## Search over biaxial strain in the (100) plane for a target volume per atom in ZrPtSe4 (P2/c)

At which biaxial strain in the (100) plane does the volume per atom of ZrPtSe4 (P2/c) come to 22.77 Å³, within 0.02 Å³? We answer this with calculations using PBE+D3(BJ) in the unnamed plane-wave code. We restrict the calculations to the settings -1, -0.5, 0, +0.5 and +1 %, since the setup admits no others.

The first run, at 0 %, gives 22.52 Å³.

So far the value is too low. We know that stretching a crystal usually gives it more volume. The next run therefore uses +1 % and returns 22.76 Å³. With this result inside the tolerance around the target of 22.77 Å³, the search concludes after two runs.